Which of 13 films that contain phosphorus reaches an ionisation energy of 4.80 eV, within 0.10 eV, is settled by calculation. With PBE+D3 in CP2K, the candidates are treated one at a time. The structures used here are not relaxed with the present method but had been relaxed earlier with PBE. Earlier calculations give the band gap of every candidate. These values are collected in the following table.

\begin{tabular}{lrrr}
\hline
candidate & crystal structure & film & band gap (eV) \\
\hline
Ga5SbAs2P2(11-20) & R3m & 4.1 Å & 1.557 \\
K4ZnP2(11-20) & R-3m & 11.3 Å & 0.529 \\
GaIn4As3P2(100) & Imm2 & 8.5 Å & 0.899 \\
AgP2(001) & P2\_1/c & 18.1 Å & 0.270 \\
K3P(0001) & P6\_3/mmc & 15.2 Å & 0.247 \\
Ga4SbAsP2(11-20) & R3m & 10.2 Å & 0.701 \\
Al2Ga3As3P2(11-20) & R3m & 4.0 Å & 1.863 \\
GaInAsP(010) & Cm & 8.2 Å & 1.310 \\
Al5Ga5In5As9P6(010) & – & 10 Å, P at the surface & 0.820 \\
Al3Ga3Sb3As2P(10-10) & P31m & 18.8 Å & 0.492 \\
Ga2In2AsP3(11-20) & R3m & 8.2 Å & 1.319 \\
ZnSiAsP(11-20) & R3m & 3.9 Å & 0.499 \\
Ga2SbP(11-20) & P3m1 & 6.2 Å & 0.409 \\
\hline
\end{tabular}

Among films that contain phosphorus, a larger band gap has mostly gone together with a higher ionisation energy in earlier results, and the search makes use of this.

First we calculate K4ZnP2(11-20), which gives 2.70 eV. The result lies below the target. We therefore turn to a crystal with a larger band gap, namely Ga5SbAs2P2(11-20) (1.557 eV), and obtain 5.33 eV. A linear estimate from the last two results places the target near a band gap of 1.350 eV. The closest candidate left is Ga2In2AsP3(11-20), with 1.319 eV. It yields 5.24 eV. To bring the value down, we move to a smaller band gap and take GaIn4As3P2(100), at 0.899 eV. The calculation gives 5.01 eV. Too high. Following the rule of thumb, we choose Al5Ga5In5As9P6(010), whose band gap of 0.820 eV is smaller, and find 5.13 eV. Contrary to the rule of thumb, Al5Ga5In5As9P6(010) lies further from the target. Evidently the band gap is not the whole story, and we continue. Since the value is too high, the next candidate is Ga4SbAsP2(11-20), with a smaller band gap of 0.701 eV. Its result is 4.77 eV. Its result lies within the tolerance of the target, so this is the crystal sought, found after six runs.